### A prescribed mean nearest-neighbour distance for SiHCl2 (P2_1/c) and the pressure required to reach it

Calculations with r2SCAN+rVV10, performed with the unnamed plane-wave code, are used to establish at which pressure the mean nearest-neighbour distance of SiHCl2 (P2_1/c) comes to 1.757 Å within 0.001 Å. The settings open to calculation are restricted to 0, 2, 4 and 6 GPa.

A first calculation is made at 0 GPa, giving 1.763 Å.

The value obtained so far is too high. Since pressure usually brings the atoms closer together, the next run is made at 2 GPa, which gives 1.757 Å.

The tolerance is thereby met, and no further runs are needed.